This search goes through 14 crystals that contain carbon one at a time, calculating the maximum zone-centre phonon frequency without LO shift with MACE-MPA-0+D3(BJ) in MACE 0.3.16, until one reaches 1759.3 cm⁻¹ within 60.0 cm⁻¹. The mean atomic mass is available for all the candidates, as follows.

```
candidate        mean atomic mass (u)
YAl2CNO (R-3m)                  30.81
YScCO (P6_3mc)                  40.47
GeCO4 (C2)                      24.77
ZnCS3 (R-3c)                    34.71
Si5SnC6 (P3m1)                  27.60
Pb2CO6 (C2)                     58.04
Si4SnC5 (P3m1)                  29.11
SnCO4 (I-4)                     32.45
Si2SnCO8 (P3)                   26.24
Zn5TeC2 (P-62m)                 59.82
Si2SnCO8 (C2)                   26.24
Si2SnCO8 (Imm2)                 26.24
ZrSiC2 (P3m1)                   35.83
AgCNO (Cmcm)                    37.47
```

The choice is steered by earlier results for crystals that contain carbon, in which mean atomic mass and maximum zone-centre phonon frequency without LO shift mostly move in opposite directions, a higher mean atomic mass going with a lower maximum zone-centre phonon frequency without LO shift. Starting with Zn5TeC2: 616.9 cm⁻¹. As the result is below the target, the next candidate should have a lower mean atomic mass. ZrSiC2, at 35.83 u, comes out at 721.9 cm⁻¹. The value falls short, so we pick GeCO4, with a lower mean atomic mass of 24.77 u. Result: 1757.2 cm⁻¹. This crystal meets the target of 1759.3 cm⁻¹, so no further candidates need checking.